This section describes a search for the biaxial strain in its plane that brings the film height of TiSnS4 (single layer) to 2.88 Å, within 0.01 Å. All runs use PBE in VASP. The set of admissible settings is restricted to 0, +1, +2 and +3 %.

A first calculation is carried out at +3 %. It gives 2.81 Å. With the first run placed at the limit of the range and its value below the target, the choice of direction is fixed. The workflow proceeds to +2 %, for which the result is 2.84 Å. A linear estimate based on the last two results places the target near +0.7 %. The run is made at the closest available setting, +1 %, and yields 2.87 Å. This is sufficiently close to 2.88 Å, and the search concludes at this point.